To find the pressure that brings the mean nearest-neighbour distance of HfO2 (rutile) to 2.0551 Å within 0.0020 Å, a series of WC calculations was run in Quantum ESPRESSO. Calculations are, however, available only at 0, 3, 6 and 12 GPa, so the answer must be drawn from these settings alone.

The first run, at 0 GPa, gives 2.0794 Å.

Because pressure usually brings the atoms closer together, a value that is too high indicates which side of the range to explore. The next run, at 6 GPa, yields 2.0563 Å.

This falls within the tolerance, and the search concludes after two runs.